This section describes how I searched 10 crystals of four elements for an effective hole mass of 1.95 mₑ (within 0.09 mₑ), computing the effective hole mass for each candidate in turn with MS2 in VASP. I took the geometries from a prior relaxation with PBEsol.

For reference, the candidates and their band gap, known from earlier calculations, are:

| candidate | structure | band gap (eV) |
|---|---|---|
| SiGe2SnO8 | Immm | 2.3 |
| Sc2AlGaO6 | R3 | 4.9 |
| MgAg2SiTe4 | I-4 | 1.2 |
| AlInSbP | P3m1 | 0.5 |
| La2HfFeS6 | Fm-3m | 0.7 |
| LuYSi2O7 | C2 | 5.2 |
| AlGaInAs3 | Imm2 | 0.9 |
| AlIn2SbAs2 | P3m1 | 0.3 |
| Sc2GaIn2N5 | Cm | 1.8 |
| Rb2YTe2F | Cmmm | 1.1 |

For crystals of four elements, earlier calculations show that the effective hole mass mostly rises with the band gap: a larger band gap usually comes with a larger effective hole mass. This guided my choice.

1. Starting with Rb2YTe2F, I obtain 0.55 mₑ.
2. Since the result falls short of the target, the next candidate has a larger band gap. I took SiGe2SnO8 (2.3 eV) and obtained 1.36 mₑ.
3. The value is below the target. Moving to a larger band gap, I calculated Sc2AlGaO6, whose band gap is 4.9 eV, and found 1.57 mₑ.
4. To raise the result, I turned to LuYSi2O7, which has a larger band gap of 5.2 eV. Its result is 2.51 mₑ.

The closest value I obtained was 1.57 mₑ, for Sc2AlGaO6. Taken together with the rule used to guide the search, the results so far place the band gap of the wanted crystal between 4.9 eV and 5.2 eV. Because none of the remaining untried candidates lies in that window, the search ends here without a match.